Setting the density of Ga3InTe2Se2 (P3m1) through the choice of biaxial strain in the (0001) plane

Question: at which biaxial strain in the (0001) plane does the density of Ga3InTe2Se2 (P3m1) reach 5.532 g/cm³, within 0.020 g/cm³? We answer it with calculations using PBE+D3(BJ) in VASP 6.6.1. The available settings are -4.5, -3, -1.5 and 0 %. There are no runs at any other setting.

Starting point: -4.5 %, which gives 5.777 g/cm³.
Current value: too high. The physics says that stretching a crystal usually lowers its density, so the next setting is -1.5 %, and it yields 5.535 g/cm³.
That is close enough to 5.532 g/cm³, within the tolerance, so the search ends after two runs.